The question here is at which thickness of a film with (11-20) faces the surface energy of Sb (R-3m) reaches 0.443 J/m², within 0.009 J/m². Calculations with PBEsol in Quantum ESPRESSO 7.5 answer it. Since the calculations can only be done at 4.3, 8.7, 13 and 17.3 Å, the question really comes down to which of these settings gets closest.

Starting at 17.3 Å, the value is 0.535 J/m². Starting at an extreme setting has a useful consequence here: the value was too high, so every remaining candidate lies on the same side. The next run used 8.7 Å and returned 0.444 J/m². That is close enough to 0.443 J/m², so no further runs were needed.